We look for a crystal among 10 crystals that contain platinum whose mean nearest-neighbour distance is 1.9304 Å, to within 0.0300 Å. Each candidate is calculated in turn, using RPBE in SIESTA. The known mean atomic mass of each candidate is given in the following table.

| candidate | mean atomic mass (u) |
|---|---|
| LiPtClO6 (P312) | 37.1 |
| PdPtF8 (C2) | 45.3 |
| Al4NiPt (I422) | 60.3 |
| TiCuPtW (P4mm) | 122.6 |
| Fe2Pd9Pt (P4/mmm) | 105.4 |
| Pd4PtRuSi3 (Pm) | 89.6 |
| Nb7Pt6 (R-3m) | 140.1 |
| Zr2NiPt (P4/mmm) | 109.1 |
| Al2Pt (antifluorite) | 83.0 |
| NiPd4PtSi3 (Pm) | 84.9 |

Among crystals that contain platinum, a higher mean atomic mass mostly goes with a larger mean nearest-neighbour distance. The search uses this rule to choose the next candidate.

The search begins with Al2Pt, which gives a mean nearest-neighbour distance of 2.5979 Å.

The target is lower than this result. A candidate with a lower mean atomic mass is therefore chosen. LiPtClO6, at 37.1 u, gives 1.8953 Å.

The target is estimated at a mean atomic mass of about 39.4 u by a straight line through the last two points, and PdPtF8, with 45.3 u, is the closest remaining choice. It gives 1.9439 Å.

The tolerance is met by this crystal. The search took three runs in total.